**Searching over the biaxial strain in the (001) plane for a wanted density of FeB (Pnma)**

At which biaxial strain in the (001) plane does the density of FeB (Pnma) reach 7.160 g/cm³? We allow a tolerance of 0.006 g/cm³ and find the answer with PBEsol calculations in VASP. Before we look for an answer, keep in mind that calculations can only be run at a fixed set of settings, namely -1.5, -1, -0.5 and 0 %.

The search starts at -1.5 %, where the result is 7.282 g/cm³.
At this point the result is too high. Here a basic fact helps us: stretching a crystal usually lowers its density. Following it, we choose -1 % for the next run and obtain 7.241 g/cm³.
The last two runs define a straight line, and that line reaches the target near -0.01 %. The closest setting on offer is 0 %. It gives 7.157 g/cm³.
This is close enough to the target of 7.160 g/cm³, so the search ends after three runs.

The following table gathers the runs we have just walked through, from first to last.

```json
[
  {"strain (%)": -1.5, "density (g/cm³)": 7.282},
  {"strain (%)": -1, "density (g/cm³)": 7.241},
  {"strain (%)": 0, "density (g/cm³)": 7.157}
]
```